The search covers 10 crystals of three elements. The goal is a maximum zone-centre phonon frequency without LO shift of 980.30 cm⁻¹, within 30.00 cm⁻¹. Each candidate is calculated in turn with PET-OMAD-S+D3(BJ) in UPET. The candidates and their mean nearest-neighbour distances from earlier calculations are listed in the table.

| candidate | structure | mean nearest-neighbour distance (Å) |
|---|---|---|
| TaSbO5 | I4mm | 1.896 |
| YAl4N5 | I4/m | 1.971 |
| Al4SbAs3 | R3m | 2.456 |
| ZnCd3Se4 | Cm | 2.512 |
| Sc5AlN6 | P-6m2 | 2.086 |
| Ti3Si3N8 | P-6 | 1.780 |
| Mg3ZnS4 | Pm-3m | 2.540 |
| Be2TeS | P-4m2 | 2.195 |
| Zn2BrCl3 | P-6m2 | 2.365 |
| ZnHg2Te3 | Imm2 | 2.661 |

For crystals of three elements, earlier results link mean nearest-neighbour distance and maximum zone-centre phonon frequency without LO shift. A larger mean nearest-neighbour distance usually comes with a lower maximum zone-centre phonon frequency without LO shift. The next candidate is chosen on this basis. The first calculation, for ZnCd3Se4, gives 208.96 cm⁻¹. Since this falls short of the target, the search moves to a smaller mean nearest-neighbour distance. Ti3Si3N8 has 1.780 Å and gives 966.10 cm⁻¹. This crystal meets the target of 980.30 cm⁻¹. The search stops here.